This search covers 11 crystals of space group P4/mmm. The goal is a formation energy of -0.92 eV/atom, within 0.09 eV/atom. Candidates are calculated one at a time with PBE in CP2K 2026.2.

The table below lists the mean nearest-neighbour distance of each candidate from earlier calculations.

```
candidate  mean nearest-neighbour distance (Å)
SrZrTeO2                                2.4855
LiZr2PO6                                2.2069
MgGaHC                                  2.2111
TiPbSO2                                 2.2574
SrHfAl2O6                               1.9913
Al2RhIr                                 2.6072
TaNb3Co12                               2.5697
MgCdO2                                  2.3017
Sr2TiZnO6                               2.1265
MgHgTeSe                                2.9332
Al3RhIr2                                2.6023
```

Among crystals of space group P4/mmm, a larger mean nearest-neighbour distance mostly goes with a higher formation energy. This is known from earlier results. It guides the choice of candidates.

SrZrTeO2 is calculated first. Its formation energy is -2.19 eV/atom.

We are below the target. Next is MgHgTeSe, with a larger mean nearest-neighbour distance of 2.9332 Å. Its result is -0.48 eV/atom.

The result is above the target. The next candidate should have a smaller mean nearest-neighbour distance. We take Al3RhIr2, whose mean nearest-neighbour distance is 2.6023 Å. It gives -0.96 eV/atom.

The tolerance is met. We have found the crystal we were looking for.